**The biaxial strain in the (010) plane that gives ZrTi3O8 (Cm) a chosen in-plane stress**

The question here is at which biaxial strain in the (010) plane the in-plane stress of ZrTi3O8 (Cm) reaches -9.651 GPa, within 0.800 GPa. It is answered with SevenNet-0+D3(BJ) calculations in SevenNet. For this question the available runs cover -3, -1.5, +1.5 and +3 % only.

The search begins at +1.5 %, where the result is 3.478 GPa. So far the result is too high. It is known that more stretching needs more tensile stress, so -1.5 % is the natural next step, and it gives -4.385 GPa.

A straight line through the last two runs reaches the target at about -3.5 %. The nearest available setting is -3 %, which gives -9.726 GPa. The result lies within the allowed deviation from the target, so the search ends after three runs.